We search for the biaxial strain in the (100) plane that brings the strain normal to the plane of MgZnCl4 (C2/m) to 0.462 %. The tolerance is 0.100 %. All runs use PBE+D3(BJ) in the unnamed code. We can run at -1.6, -0.8, +0.8 and +1.6 %. No other settings are possible.

The search begins with a run at +1.6 %, which gives -1.048 %. So far the result is too low. Since a crystal that is stretched in a plane usually gets thinner across it, the next run uses -0.8 %. The result is 0.511 %. This is within the tolerance of the target, 0.462 %. The search ends here, after two runs. An interpolation between the runs puts exactly 0.462 % at roughly -0.725 %.